### Finding the strain along [001] under uniaxial stress at which AlP (zinc blende) reaches a target minimum direct gap

At which strain along [001] under uniaxial stress does the minimum direct gap of AlP (zinc blende) come to 4.06 eV, within 0.01 eV? This is determined with HSE06@PBE in GPAW. All crystal structures were relaxed beforehand with PBEsol. Computations were restricted to 0, +0.8, +1.6 and +2.4 %.

A first run at 0 % gives 4.16 eV.

The first run used an extreme setting and gave a value above the target, so only settings on one side remain. The next is +1.6 %, which gives 4.07 eV.

With 4.07 eV at +1.6 %, the target of 4.06 eV is reached after two runs.